**Searching among crystals of four elements for a chosen mean nearest-neighbour distance**

To find which of 11 crystals of four elements reaches a mean nearest-neighbour distance of 2.2108 Å within 0.0400 Å, candidates are calculated in turn with PBE in CP2K.

The following table lists the candidates together with their known mean atomic mass.

| candidate | structure | mean atomic mass (u) |
|---|---|---|
| ZrSi2SnO8 | Pm | 32.84 |
| LaYGa2O6 | I-42m | 46.33 |
| Ga4In2As3P3 | Cm | 68.85 |
| Al2GaAsP2 | Imm2 | 43.43 |
| Sn2Pb3Te3Se2 | I4mm | 139.98 |
| TiNi3Ru3W | Pmm2 | 88.87 |
| TiVSi3Ge | C2 | 42.62 |
| Cs2TiWI6 | P-3m1 | 125.89 |
| Ba2CaHf3O9 | Amm2 | 66.28 |
| HfAlCoRh | P4mm | 91.83 |
| Ta2Nb3VC6 | C2/m | 63.64 |

Among crystals of four elements, a higher mean atomic mass has mostly gone together with a larger mean nearest-neighbour distance in earlier results, and the search uses this as a guide.

The first candidate is HfAlCoRh, and its mean nearest-neighbour distance comes out as 2.6326 Å. As the result exceeds the target, we turn to a crystal with a lower mean atomic mass, namely LaYGa2O6 (46.33 u), which yields 2.0730 Å. Joining the last two results with a straight line points to a mean atomic mass of about 57.53 u. Among those still untried, Ta2Nb3VC6 (63.64 u) is nearest, and its result is 2.1866 Å. This crystal is therefore the one that was looked for, and the search ends here.